This search goes through 11 crystals of space group P-4m2 to find a minimum direct gap of 3.0 eV within 0.1 eV. The calculations use TPSS in VASP, one candidate at a time. The geometries used here come from an earlier relaxation with PBEsol.

The candidates and their known mean atomic masses are listed below.

| candidate | mean atomic mass (u) |
|---|---|
| AlBAs2 | 46.9 |
| ScAlN2 | 25.0 |
| KYCdN2 | 53.7 |
| AlGa7N8 | 39.2 |
| AlGa7As8 | 69.7 |
| CdHgS2 | 94.3 |
| Zn2SeS | 60.4 |
| RbYCdN2 | 63.0 |
| CsYCdN2 | 72.4 |
| ZrTiO4 | 33.8 |
| ZrGeO4 | 38.0 |

For crystals of space group P-4m2, earlier results link the mean atomic mass to the minimum direct gap. Those with a higher mean atomic mass mostly have a smaller minimum direct gap. The search makes use of this trend.

For KYCdN2, the first candidate, the minimum direct gap is 1.3 eV.

This result is too low, so the next candidate should have a lower mean atomic mass. It is ScAlN2, with a mean atomic mass of 25.0 u, and gives 2.9 eV.

This crystal is the one that was sought. Its value matches the target of 3.0 eV within the tolerance.